Matching a wanted effective hole mass within crystals that contain bismuth

One candidate at a time, PBE+D3 calculations in CP2K 2026.2 give the effective hole mass of 13 crystals that contain bismuth, until one reaches 0.474 mₑ within 0.060 mₑ.

Known from earlier work, the minimum direct gap of each candidate is shown below.

\begin{tabular}{lrr}
\hline
candidate & structure & minimum direct gap (eV) \\
\hline
Bi4S3O3 & C2 & 1.1 \\
BiCl3 & P-31m & 2.9 \\
BiSCl & Pnma & 1.8 \\
Zn3Bi2S2Cl8 & C2/m & 2.7 \\
BiBr3 & P-31m & 2.5 \\
BiSbSe2Br2 & P2\_1/m & 1.4 \\
BiSb3S6 & R3m & 0.3 \\
Li3Bi & Fm-3m & 1.3 \\
BaLiBi & P-62m & 0.5 \\
LuBiO3 & P3m1 & 1.5 \\
BiSb3S6 & Cm & 0.3 \\
InBiSe3 & P2\_1/m & 0.4 \\
Cd3Bi2S2Cl8 & C2/m & 2.7 \\
\hline
\end{tabular}

Among crystals that contain bismuth, a larger minimum direct gap has mostly gone with a larger effective hole mass in earlier results, and the search uses this. Starting with BiCl3, we obtain an effective hole mass of 1.338 mₑ. To lower the result, we choose BiSbSe2Br2, whose minimum direct gap of 1.4 eV is smaller. The calculation gives 0.740 mₑ. A straight line through the last two results puts the target at a minimum direct gap of about 0.7 eV. Of the remaining candidates, BaLiBi comes nearest, with 0.5 eV, and it gives 0.137 mₑ. The last two results, joined by a straight line, reach the target at a minimum direct gap of about 1.0 eV. Next comes Bi4S3O3, the closest left at 1.1 eV, which gives 0.470 mₑ. The search stops here, since this crystal meets the requirement. It took four runs.